**Screening crystals of space group I4_1/amd by volume per atom**

Goal: among 13 crystals of space group I4_1/amd, one with a volume per atom of 9.354 Å³, within 0.800 Å³. The volume per atom is calculated per candidate with PBE+D3(BJ) in VASP. The mean atomic mass of every candidate is already known and is listed below.

```
candidate,mean atomic mass (u)
CaZnO2,34
AuO2,76
ZrSe2,83
CuCl,49
NaI,75
Sn,119
H2O,6
SiO2,20
AuBr,138
MgZnO2,30
AuCl,116
ZrS2,52
CuBr,72
```

The search is guided by earlier results for crystals of space group I4_1/amd: where the mean atomic mass is higher, the volume per atom is mostly larger too.

The first candidate is H2O. Its volume per atom comes out as 6.227 Å³.

This is too low, so the next candidate has a higher mean atomic mass: MgZnO2, with 30 u. It gives 9.623 Å³.

This crystal meets the target of 9.354 Å³, and the search stops here.